**Finding the pressure that gives GdN (rock salt) a set volume per atom**

At which pressure would the volume per atom of GdN (rock salt) come to 14.78 Å³, within 0.05 Å³? We answered this with SevenNet-l3i5 runs in SevenNet. Only the settings 0, 4, 8 and 12 GPa were accessible to the calculations.

Starting at 0 GPa, we obtained 15.52 Å³. So far the value had been too high. As pressure lowers the volume per atom, the search continued at 4 GPa, where the result was 15.14 Å³. Following a straight line through the previous two runs to about 7.8 GPa, we ran at the nearest setting, 8 GPa, and obtained 14.80 Å³. It was within the tolerance, so the search stopped there.

The runs described above are summarised below in chronological order.

```
pressure (GPa),volume per atom (Å³)
0,15.52
4,15.14
8,14.80
```